# The refractive index of crystals that contain selenium and the search for a target value

Which of 9 crystals that contain selenium has a refractive index of 2.046, within 0.030? To answer this, the refractive index was calculated one candidate at a time using r2SCAN+D3(BJ) in the unnamed plane-wave code. The crystal structures used here had already been relaxed with r2SCAN before these calculations were carried out.

For each of the candidates, the band gap had already been calculated previously, and the values are listed below.

\begin{tabular}{lrr}
\hline
candidate & structure & band gap (eV) \\
\hline
GaAuSiSe4 & I-4 & 1.50 \\
LiGaSiSe4 & I-4 & 3.12 \\
GaCuSiSe4 & I-4 & 1.88 \\
MgSe & wurtzite & 3.35 \\
Zn2CdSe2S & P3m1 & 1.68 \\
Th4SeS3O4 & I4mm & 1.46 \\
CaMgSe2 & C2/m & 2.68 \\
Th4Se3SO4 & I4mm & 1.31 \\
Zn2BeSe2S & P3m1 & 2.53 \\
\hline
\end{tabular}

Earlier results for crystals that contain selenium show that those with a larger band gap mostly have a lower refractive index, and this trend was used to guide the choice of candidates.

I started with LiGaSiSe4, and its refractive index comes out as 2.331. The result is too high, which points to a larger band gap. The next candidate is therefore MgSe, with a band gap of 3.35 eV, and it gives 2.058. As this falls within the allowed deviation from 2.046, this crystal is the one that was sought, and the search stopped here.